Search over the share of Te replaced by Se for Sb2AsTe2 (C2/m), target mean nearest-neighbour distance 2.57 Å, tolerance 0.01 Å. Method r2SCAN+D3(BJ), program VASP. The calculations can be done at 0, 25, 50, 75 and 100 % and at no other settings.

The first calculation, at 25 %, yields 2.69 Å. Above target. To find the direction, a second run at 75 %: 2.61 Å. A straight line through the last two runs reaches the target at about 100 %. Nearest available setting 100 %: 2.57 Å. That meets the target 2.57 Å within tolerance. Search stopped after three runs.

For reference, the full sequence of runs is tabulated below.

| share replaced (%) | mean nearest-neighbour distance (Å) |
|---|---|
| 25 | 2.69 |
| 75 | 2.61 |
| 100 | 2.57 |